# BN (P-6m2): density against biaxial strain in the (0001) plane

Question: at which biaxial strain in the (0001) plane does the density of BN (P-6m2) reach 2.259 g/cm³, within 0.010 g/cm³? We answer this with rev-vdW-DF2 calculations in Quantum ESPRESSO. Only the settings -3, -1.5, 0, +1.5 and +3 % are available for runs.

The search begins at -1.5 %, with a result of 2.396 g/cm³.

The last result is too high. The relevant physics is that stretching a crystal usually lowers its density. 0 % lies on the side this suggests. Its result is 2.323 g/cm³.

The last two runs suggest, by a straight line, a setting of about +1.3 %. The closest we can use is +1.5 %. It gives 2.254 g/cm³.

This value is close enough to the target of 2.259 g/cm³. The search took three runs.

Here is the full list of runs. The order is the order in which they were made.

| strain (%) | density (g/cm³) |
|---|---|
| -1.5 | 2.396 |
| 0 | 2.323 |
| 1.5 | 2.254 |